Finding the biaxial strain in the (001) plane that gives MgAl4CdO8 (F-43m) a chosen density

At which biaxial strain in the (001) plane does the density of MgAl4CdO8 (F-43m) reach 4.35 g/cm³, within 0.01 g/cm³? This section answers the question with SevenNet-0 calculations in SevenNet 0.13.0. The runs can only be made at the following settings: -3, -1.5, 0, +1.5 and +3 %.

The first run, at +3 %, gives 4.21 g/cm³. We know that stretching a crystal usually lowers its density. With the current value too low, this points to 0 % as the next setting, which gives 4.29 g/cm³. The last step went the right way but not far enough. The next run goes further, to -1.5 %, and gives 4.33 g/cm³. That step was in the right direction, but short of the target. A run further on, at -3 %, gives 4.38 g/cm³. Neither -3 % nor -1.5 % gives a result within the tolerance, although 4.35 g/cm³ lies between their results and no setting exists between them. Of the two, -1.5 % is closer, with 4.33 g/cm³. If we draw a straight line between the two results, it meets the target at about -2.1 %.